Finding the thickness of a film with (010) faces that gives CsCN (Amm2) a chosen electron affinity

At which thickness of a film with (010) faces does the electron affinity of CsCN (Amm2) reach 1.78 eV, within 0.01 eV? Calculations with LDA in Quantum ESPRESSO answer this. The crystal structures come from an earlier relaxation with r2SCAN. Calculations are available only at 8.6, 11.5, 14.4 and 17.2 Å.

The search starts at 11.5 Å, which gives 1.70 eV. Too low, but a single run gives no direction. A second run at 14.4 Å gives 1.78 eV. This is within the tolerance, so the search ends after two runs.